The question is which of 10 crystals that contain phosphorus has a minimum direct gap of 1.88 eV, within 0.20 eV. I calculated the minimum direct gap for one candidate at a time, with HSE06@PBE in GPAW. Before these calculations, the structures were relaxed with r2SCAN.

For all candidates, the mean atomic mass is known beforehand:

<table>
<tr><th>candidate</th><th>structure</th><th>mean atomic mass (u)</th></tr>
<tr><td>Li5PS4Cl2</td><td>Amm2</td><td>22.07</td></tr>
<tr><td>P2O5</td><td>Fdd2</td><td>20.28</td></tr>
<tr><td>BiPO4</td><td>Cmcm</td><td>50.66</td></tr>
<tr><td>Li4PH</td><td>I4_1/a</td><td>9.96</td></tr>
<tr><td>AlGaAsP</td><td>P3m1</td><td>50.65</td></tr>
<tr><td>NaPF4</td><td>R-3m</td><td>21.66</td></tr>
<tr><td>In3AsP2</td><td>Imm2</td><td>80.22</td></tr>
<tr><td>Al2GaAsP2</td><td>P3m1</td><td>43.43</td></tr>
<tr><td>Ga2InP3</td><td>P3m1</td><td>57.86</td></tr>
<tr><td>ZnSnAsP</td><td>Cc</td><td>72.50</td></tr>
</table>

I went by a trend seen in earlier results for crystals that contain phosphorus. Those with a higher mean atomic mass mostly have a smaller minimum direct gap.

NaPF4 came first. Its minimum direct gap is 4.59 eV.

The value is too high. Next came BiPO4, with a higher mean atomic mass of 50.66 u. That gives 5.45 eV.

BiPO4 took the result further from the target. That shows the mean atomic mass is only a rough guide. A crystal with a higher mean atomic mass is required because the result lies above the target. In3AsP2, with a mean atomic mass of 80.22 u, is calculated next and gives 0.86 eV.

A straight line through the last two points suggests a mean atomic mass of about 73.65 u. So I took ZnSnAsP, at 72.50 u, the closest remaining match. That gives 1.02 eV.

This falls short. Ga2InP3 has a lower mean atomic mass, 57.86 u, so I tried it next. It gives 1.76 eV.

That settles it, after five runs in total.